I want to find which of the 11 cadmium-doped crystals reaches a substitution energy of 2.121 eV, within 0.100 eV. To answer this I calculate one candidate at a time with PBE in VASP 6.6.1. For each candidate, the change in volume per atom is known from earlier calculations:

| candidate | crystal structure | defect | change in volume (%) |
|---|---|---|---|
| ZnBeO2 | P3m1 | Cd-doped, cell of 36 atoms | 2.10 |
| YSc2N3 | C2/m | Cd-doped, cell of 24 atoms | 1.57 |
| Al6CoAg3 | P3m1 | Cd-doped, cell of 30 atoms | 1.24 |
| KAg2SbS4 | I-42m | Cd-doped, cell of 32 atoms | 1.29 |
| AlInO3 | R32 | Cd-doped, cell of 40 atoms | 0.45 |
| GaIn3N4 | P-43m | Cd-doped, cell of 32 atoms | 2.25 |
| AlInSbP | P3m1 | Cd-doped, cell of 36 atoms | −0.92 |
| Na2BiSbO6 | R3 | Cd-doped, cell of 40 atoms | 0.01 |
| Al3As2P | Cm | Cd-doped, cell of 36 atoms | 1.17 |
| GaIn3As2P2 | Cm | Cd-doped, cell of 32 atoms | −0.59 |
| GaSb | wurtzite | Cd-doped, cell of 36 atoms | 0.49 |

Among cadmium-doped crystals, a larger change in volume per atom has mostly gone with a higher substitution energy in earlier results, so I chose the next candidate on that basis.

1. For Cd-doped KAg2SbS4, the first candidate, I get −0.167 eV.
2. Since the result is below the target, I picked a crystal with a larger change in volume per atom: Cd-doped GaIn3N4, at 2.25 %. It gives 2.859 eV.
3. A linear estimate from the last two results points to a change in volume per atom near 2.02 %. The closest remaining crystal is Cd-doped ZnBeO2, at 2.10 %, which gives 1.787 eV.

I am closing this search without a match after three runs. To reach 2.121 eV, the results and the search rule put the required change in volume per atom between 2.10 % and 2.25 %, and I have no untried candidate in that interval. The nearest result came from Cd-doped ZnBeO2, with 1.787 eV.